# Finding the strain along [110] under uniaxial stress that gives AlNi (CsCl type) the wanted volume per atom

The goal is a volume per atom of 12.072 Å³ for AlNi (CsCl type), within 0.010 Å³. We vary the strain along [110] under uniaxial stress and calculate each setting with PET-OMat-S in UPET. We pick the answer from -2, -1, 0, +1 and +2 %, because those are the only settings we can run.

The first run, at 0 %, gives 12.016 Å³. The current value is too low. Physics tells us that stretching a crystal usually gives it more volume. On that basis we pick +1 % next and get 12.068 Å³. This meets the target of 12.072 Å³ within the tolerance, which ends the search after two runs.